# Search among crystals that contain aluminium for a specified band gap

Among 10 crystals that contain aluminium, a crystal with a band gap of 1.4 eV ± 0.2 eV is sought. Candidates are calculated one after another using VASP at the PBEsol level. These calculations start from structures relaxed with a different method, r2SCAN. The mean atomic mass of each candidate is already known and is listed below.

| candidate | structure | mean atomic mass (u) |
|---|---|---|
| SrHfAl2O6 | P4/mmm | 41.6 |
| Sc2AlIn3N6 | Pmmm | 45.4 |
| Al2In4SbAs3P2 | P1 | 76.8 |
| Al2GaInN4 | I-4 | 36.8 |
| Ta2NbAlCN3 | Pmm2 | 67.0 |
| Al2GaAs3 | Imm2 | 58.1 |
| Al2PN | P-4m2 | 24.7 |
| Ti4Al2CN | P-3m1 | 33.9 |
| AlPO4 | P3_121 | 20.3 |
| AlPO4 | C222_1 | 20.3 |

In earlier results for crystals that contain aluminium, the mean atomic mass and the band gap mostly move in opposite directions: a higher mean atomic mass goes with a smaller band gap. This trend is used in selecting the next candidate. Ta2NbAlCN3 was calculated first and yielded 0.0 eV. To bring the value up, the next pick had a lower mean atomic mass. It was Al2GaAs3, whose mean atomic mass was 58.1 u, and the result was 1.3 eV. The target of 1.4 eV is thereby met within the tolerance, and this crystal is identified as the one sought.